The surface energy of films with (110) faces: a targeted search

We look for a crystal among 9 films with (110) faces whose surface energy is 0.808 J/m², to within 0.080 J/m². Each candidate is calculated separately with LDA, using SIESTA 5.4.2.

We begin from values obtained in earlier calculations. The mean nearest-neighbour distance of each candidate is shown below.

```
candidate,crystal structure,film,mean nearest-neighbour distance (Å)
GeSnSe2(110),Cmc2_1,8.3 Å,2.628
HgSe(110),zinc blende,17.4 Å,2.591
CaTe(110),rock salt,11.1 Å,3.056
In(110),bcc,10.5 Å,3.142
TiN(110),rock salt,10.4 Å,2.034
SrSe(110),rock salt,19.7 Å,3.023
CdCoIrSi(110),P4mm,4.0 Å,2.371
MgGeAs2(110),I-42d,8.4 Å,2.448
Cu(110),fcc,8.8 Å,2.433
```

To guide the choice, we rely on a trend seen in earlier results for films with (110) faces: where the mean nearest-neighbour distance is larger, the surface energy is mostly lower.

We start with CdCoIrSi(110) and obtain a surface energy of 2.244 J/m². We are above the target and go to a larger mean nearest-neighbour distance: the calculation for CaTe(110), with a mean nearest-neighbour distance of 3.056 Å, yields 0.845 J/m². This value matches the target of 0.808 J/m², so the crystal is the one sought, and we stop here.